This record addresses the following question: which of 10 sheets that contain magnesium has an electron affinity of 2.959 eV, within 0.100 eV? The electron affinity is calculated for one candidate at a time with rev-vdW-DF2 in VASP. The band gap of each candidate is known from earlier calculations and is listed below.

| candidate | form | band gap (eV) |
|---|---|---|
| Mg2H2O3 | single layer | 2.40 |
| MgZnI4 | single layer | 2.00 |
| Mg3ICl5 | single layer | 4.85 |
| MgIn2Se4 | single layer | 0.70 |
| MgCl2 | 4 layers | 5.55 |
| Mg2Al2Se5 | 2 layers | 1.21 |
| MgH2O2 | 2 layers | 3.08 |
| MgSnO2 | 2 layers | 1.35 |
| MgSn2O3 | single layer | 2.07 |
| MgSnP2S6 | 2 layers | 1.77 |

Among sheets that contain magnesium, a larger band gap has mostly gone with a smaller electron affinity in earlier results, and the search uses this as a guide.

1. The search starts with MgIn2Se4, which gives 4.796 eV.
2. To bring the result down, a crystal with a larger band gap is chosen, namely MgH2O2 at 3.08 eV, and it yields 1.531 eV.
3. The straight line through the two most recent results reaches the target at a band gap of about 2.04 eV. MgSn2O3, whose band gap of 2.07 eV is nearest, yields 2.891 eV.

With this result the target of 2.959 eV is met within the tolerance, and this crystal is therefore the answer.